### Target density among crystals that contain nitrogen

A crystal with a density of 7.5 g/cm³, within 0.3 g/cm³, is sought among 10 crystals that contain nitrogen. One candidate at a time is calculated with PET-OMAD-S in UPET 0.3.1.

The candidates and their known mean atomic masses are listed below.

```
candidate          mean atomic mass (u)
ScAlGa2N4 (P-42m)                 33.43
HfN (zinc blende)                 96.25
Y3Al3Ga2N8 (Cm)                   37.45
Zr3InN4 (Pm-3m)                   55.57
Al5BN6 (P3m1)                     19.15
Sc3GaN4 (Pm-3m)                   32.58
Ga2In4Sb5N (P3m1)                101.79
La3Ge2N3O4 (Immm)                 55.67
HfTi2MoN2 (Imm2)                  66.36
TiTaW2N4 (P3m1)                   81.57
```

We rely on a trend found in earlier results for crystals that contain nitrogen. A higher mean atomic mass there mostly comes with a higher density. This trend informs which candidate to try. The first calculation, for HfTi2MoN2, gives 8.6 g/cm³. The result is above the target. A lower mean atomic mass is chosen next: Zr3InN4, with 55.57 u, which gives 7.6 g/cm³. The result agrees with the target of 7.5 g/cm³ within the tolerance. This crystal is the one looked for.